**Identification of a crystal with a given minimum direct gap among crystals of space group P-42m that contain sulfur**

Calculations with r2SCAN in VASP 6.6.1 are made, one candidate after another, to find which of 8 crystals of space group P-42m that contain sulfur reaches a minimum direct gap of 1.49 eV within 0.06 eV. For each of the candidates, the formation energy is already known from previous calculations and is shown below.

```
candidate  formation energy (eV/atom)
CaBe6CdS8                       -1.11
ZrHf3S8                         -1.55
Cd4TeSe2S                       -0.70
CaCdSn6S8                       -0.42
Cd4Te2SeS                       -0.64
Zn4Te2SeS                       -0.69
CaZn6CdS8                       -1.06
Mg4Te2SeS                       -1.27
```

Within crystals of space group P-42m that contain sulfur, earlier calculations show that a smaller minimum direct gap mostly accompanies a higher formation energy. Candidates are chosen with this in mind. The search begins with CaBe6CdS8. Its minimum direct gap is calculated to be 3.41 eV. This is too high, so a crystal with a higher formation energy is taken next: CaCdSn6S8, whose formation energy is -0.42 eV/atom. It gives 0.41 eV. Drawing a straight line through the last two points, one expects the target at a formation energy of roughly -0.67 eV/atom. Zn4Te2SeS, with -0.69 eV/atom, lies nearest to this and yields 1.45 eV. This value agrees with the target of 1.49 eV within the tolerance, so this crystal is the one sought.